Here's the question. At what strain along [1-100] under uniaxial stress does the volume per atom of Al2O3 (R-3c) reach 8.579 Å³, within 0.007 Å³? We answer it with PBEsol calculations in Quantum ESPRESSO. The choices are -1.6, -0.8, 0, +0.8 and +1.6 %. Those are the only settings we can run.

At +0.8 %, the result is 8.628 Å³. That's our starting point. The last value was too high. We know stretching a crystal usually gives it more volume. That tells us the side to search. 0 % is next, and it gives 8.593 Å³. Still short of the target. We go further, to -0.8 %. There it's 8.556 Å³. No setting hits the target. 8.579 Å³ falls between the results of -0.8 % and 0 %, which are neighbours. Both miss the tolerance. 0 % comes closest, at 8.593 Å³. Drawing a line between them, we would hit the target near -0.30 %.

To sum up, here are all the runs in the order we made them.

```
strain (%)  volume per atom (Å³)
0.8                        8.628
0                          8.593
-0.8                       8.556
```